# A search over pressure for a target volume per atom of HfB2 (P6/mmm)

We determine the pressure for which the volume per atom of HfB2 (P6/mmm) equals 9.550 Å³ within 0.020 Å³, and we do so by running PET-OMAD-S calculations in UPET. We can only run the calculations at 0, 2.5, 5 and 10 GPa.

We start at 0 GPa and obtain 9.757 Å³.

So far the result is too high. We know that pressure lowers the volume per atom. This points to 5 GPa, which yields 9.543 Å³. This lies within the tolerance of the target, so the search ends after two runs.